**Tuning the shear modulus of EuO (rock salt) by share of Eu replaced by Ba**

For EuO (rock salt), the question is which share of Eu replaced by Ba gives a shear modulus of 63.10 GPa, with a tolerance of 1.00 GPa. The runs use PBE in the unnamed code. Calculations are available only at 0, 25, 50, 75 and 100 %.

The calculation at 100 %, the first in the series, gives 35.25 GPa. At the first setting, which lies at the edge of the range, the value was too low. The search continues on the only side left, with 50 %, and the result is 44.89 GPa. Going further in the same direction, the next run is at 0 %, which gives 63.38 GPa. That is close enough to the target of 63.10 GPa, and the search stops here. Between the runs, a value of exactly 63.10 GPa would lie at roughly 0.8 %.